This protocol describes a search for the share of Sn replaced by Ga at which the lattice parameter c of SiSn (Cm) equals 7.29 Å within 0.01 Å. All runs use PBEsol in the unnamed code. Each run must use one of the settings 0, 6.25, 12.5 and 25 %. Other settings are not available.

We begin with 12.5 %, which yields 7.25 Å. The result lies below the target. Since one run gives no direction, we probe at 25 % and get 7.16 Å. Drawing a straight line through the last two results, we expect the target near 6.9 %. The closest setting we can use is 6.25 %. It gives 7.29 Å. This is within tolerance. The answer is 6.25 %, where the value is 7.29 Å (target 7.29 Å, three runs in total).